Which of the crystals that contain cadmium has the wanted band gap

Out of 8 crystals that contain cadmium, we want the one with a band gap of 4.49 eV, within 0.08 eV. Calculations use B3LYP in Quantum ESPRESSO 7.5 and treat one candidate at a time. Before the calculations, all structures were relaxed with a different method, PBEsol. The mean atomic mass is already known for every candidate and is listed below.

<table>
<tr><th>candidate</th><th>structure</th><th>mean atomic mass (u)</th></tr>
<tr><td>V2Cd2O7</td><td>C2/m</td><td>40</td></tr>
<tr><td>Mg5CdS6</td><td>P31m</td><td>36</td></tr>
<tr><td>CdO</td><td>zinc blende</td><td>64</td></tr>
<tr><td>Na2CdS2</td><td>Ibam</td><td>45</td></tr>
<tr><td>CdS</td><td>wurtzite</td><td>72</td></tr>
<tr><td>CdHgPBr</td><td>Pmm2</td><td>106</td></tr>
<tr><td>V2ZnCdO7</td><td>C2</td><td>36</td></tr>
<tr><td>Mg2CdS3</td><td>Cmc2_1</td><td>43</td></tr>
</table>

What we know from crystals that contain cadmium is that a higher mean atomic mass tends to come with a smaller band gap. The choice of candidates follows from this.

1. Starting with Na2CdS2, we find a band gap of 3.09 eV.
2. The result is below target, so Mg5CdS6, with a lower mean atomic mass of 36 u, is next. It gives 4.51 eV.

We have found the crystal we were looking for, after two runs.